Adjusting the band gap of K3Au3Sb2 (R-3m) by varying the strain along [0001] under uniaxial stress

The task is to find the strain along [0001] under uniaxial stress at which K3Au3Sb2 (R-3m) has a band gap of 1.20 eV, allowing a deviation of 0.01 eV. To do so, we perform calculations with PW91 in SIESTA 5.4.2. All structures had been relaxed beforehand, using PBE. The available settings are limited to -1.5, -0.75, 0, +0.75 and +1.5 %, and the answer must be sought among these.

The first run, at −1.5 %, gives 1.10 eV. With the first run at an end of the range and its result too low, the remaining candidates lie on one side. 0 % is run next and gives 1.16 eV. A straight line through the last two results reaches the target at about +1.00 %. The nearest available setting is +0.75 %, which gives 1.18 eV. A linear estimate from the last two runs places the target near +1.50 %. The closest setting we can use is +1.5 %, and there the result is 1.20 eV. This lies within the tolerance, and we stop the search at this point.